# The strain along [11-20] under uniaxial stress that gives SiO2 (P6_3/mmc) a chosen volume per atom

The aim is to find the strain along [11-20] under uniaxial stress at which the volume per atom of SiO2 (P6_3/mmc) reaches 16.33 Å³, within 0.01 Å³. Calculations with non-SCC DFTB in DFTB+ answer this. Runs were possible only at the settings -2.4, -1.2, 0, +1.2 and +2.4 %.

Run one is at 0 %, with a result of 16.22 Å³. The value obtained so far is too low. Since stretching a crystal usually gives it more volume, the search moves to +2.4 %. This run gives 16.33 Å³. This value meets the target of 16.33 Å³ within the tolerance. The search is complete.